Exercise: adjusting the share of S replaced by Se to set the lattice parameter a of LaS (rock salt)

The task is to find the share of S replaced by Se at which LaS (rock salt) has a lattice parameter a of 6.06 Å, within 0.01 Å. The calculations are carried out with PBE in VASP. Calculations are possible at 0, 33.3, 66.7 and 100 %, but not at any setting in between.

The first run, at 66.7 %, gives 6.03 Å. Since the value is too low and one run cannot indicate the direction, we try 100 % next. This gives 6.10 Å. Neither 66.7 % nor 100 % gives a result within the tolerance, even though the target of 6.06 Å lies between them and they are adjacent settings. The closest result is that of 66.7 %, namely 6.03 Å, and a linear estimate places the target at about 81 %.